To find where the lattice parameter c of Ca2GeSnF8 (P4mm) equals 9.03 Å within 0.02 Å, we vary the pressure and calculate each setting with LDA in SIESTA 5.4.2. We compute this quantity only at 0, 1, 2, 3 and 4 GPa.

We start at 0 GPa and obtain 9.36 Å. Because pressure usually shortens the lattice parameters and the present value is too high, we choose 2 GPa as the next setting. It gives 9.11 Å. From a linear estimate, the target lies at about 2.6 GPa. The nearest setting we can use is 3 GPa, and it yields 9.02 Å. This result lies within the tolerance, and the search ends.

We summarize all of these runs below, in the order in which they were made.

| pressure (GPa) | c (Å) |
|---|---|
| 0 | 9.36 |
| 2 | 9.11 |
| 3 | 9.02 |